We want to find the pressure at which Si6GeSn (R3m) has a maximum zone-centre phonon frequency without LO shift of 478.7 cm⁻¹, allowing 1.0 cm⁻¹ either way. Each run is a calculation with PBE in GPAW. Runs are available at 0, 1, 2 and 3 GPa and at no other settings.

Starting at 0 GPa, the calculation returns 464.1 cm⁻¹. The value from the first run, made at the end of the range, is too low. The remaining settings all lie on one side, so 1 GPa comes next. It yields 471.2 cm⁻¹. A straight line through the last two runs reaches the target at about 2.1 GPa. The nearest available setting is 2 GPa, which gives 478.0 cm⁻¹. This result is close enough to the target, so the search stops after three runs.